This section finds the shear strain between [001] and [110] giving SiC (zinc blende) a maximum zone-centre phonon frequency without LO shift of 801.3 cm⁻¹, within 1.0 cm⁻¹, using PBE calculations in VASP 6.6.1. Runs exist for 0, +1.5, +3 and +4.5 % only. Other settings are not covered.

Run 1: 0 %, result 774.8 cm⁻¹.

After the first run, at a boundary setting, the value fell short of the target. The search continues on the one remaining side with +1.5 %, which yields 784.0 cm⁻¹.

A straight line through the last two runs reaches the target at about +4.3 %. The nearest available setting is +4.5 %, which gives 801.4 cm⁻¹.

That lies within the tolerance, so no further runs are made.